Picking out a crystal with the right effective electron mass from crystals that contain zinc

Our goal is a crystal with an effective electron mass of 0.34 mₑ, within 0.02 mₑ, chosen from 11 crystals that contain zinc. The calculations use GLLB-SC in GPAW, and we run them for one candidate at a time. Before these calculations, the crystal structures had been relaxed with PBE. The table below lists the minimum direct gap of each candidate, known from earlier calculations.

| candidate | structure | minimum direct gap (eV) |
|---|---|---|
| MgZn2Cd3S6 | P3m1 | 2.78 |
| Zn3CdSe2S2 | P3m1 | 1.59 |
| ZnCdHgTe3 | Cm | 0.55 |
| ZnAl2O4 | spinel | 6.46 |
| Mg6ZnSnSe8 | C2/m | 1.97 |
| ZnPbSeS | P3m1 | 2.21 |
| ZnF2 | rutile | 6.64 |
| Zn2Be2SeS3 | P3m1 | 3.37 |
| Zn6Te2Se3S | P3m1 | 0.85 |
| Zn2CdSe2S | Cm | 1.94 |
| Zn5CdS6 | P3m1 | 2.84 |

Let us use what is already known about crystals that contain zinc. For these crystals, earlier results show that a larger minimum direct gap mostly comes with a larger effective electron mass, and this helps us decide which candidate to try. We begin the search with ZnPbSeS. The result is 0.88 mₑ. Since the value exceeds the target, the next candidate should have a smaller minimum direct gap. The calculation for Zn6Te2Se3S, whose minimum direct gap is 0.85 eV, gives 0.11 mₑ. A straight line through the last two results puts the target at a minimum direct gap of about 1.26 eV. Of the candidates left, Zn3CdSe2S2 comes nearest, with 1.59 eV, and it gives 0.14 mₑ. Too low. So the next pick has a larger minimum direct gap. Mg6ZnSnSe8, with 1.97 eV, gives 0.33 mₑ. Because this result is within the tolerance, this crystal is the one we were looking for.